To identify which of 9 crystals of space group P4/mmm has a density of 6.1 g/cm³ within 0.2 g/cm³, we compute the density of individual candidates sequentially with SevenNet-l3i5 in SevenNet. The candidates and their known mean atomic mass are listed as follows.

\begin{tabular}{lr}
\hline
candidate & mean atomic mass (u) \\
\hline
MnCoNi6 & 58.25 \\
ZrTiO4 & 33.85 \\
CaSn2Pb & 121.17 \\
BaSc4Si3 & 50.18 \\
Mn6GeSn & 65.12 \\
Ca2ZnCdS4 & 48.27 \\
ZnPt & 130.23 \\
BaSn2PbS6 & 77.43 \\
TiMnCd2O6 & 42.36 \\
\hline
\end{tabular}

The choice of the next candidate is informed by earlier results for crystals of space group P4/mmm, in which the density tends to be higher where the mean atomic mass is higher.

For the first candidate, MnCoNi6, the calculation yields 8.7 g/cm³. This result is too high, so a crystal with a lower mean atomic mass is chosen next: TiMnCd2O6, with a mean atomic mass of 42.36 u. It gives 6.2 g/cm³. With this result, the desired crystal has been found after two runs in total.